For SnBr4 (P2_1/c), the band gap is to be brought to 2.59 eV, within 0.02 eV, by choosing the pressure. Calculations with r2SCAN+D3(BJ) in GPAW at different settings settle the question. Here the available settings are 0, 2, 4 and 6 GPa, and results exist for no others.

We begin at 2 GPa and obtain 2.73 eV.

The value is above the target, but one run alone does not show the direction, so we try 0 GPa next and obtain 2.98 eV.

A straight line through the last two runs reaches the target at about 3.1 GPa. The nearest available setting is 4 GPa, which gives 2.59 eV.

The result agrees with 2.59 eV to within the tolerance, and no further runs are needed.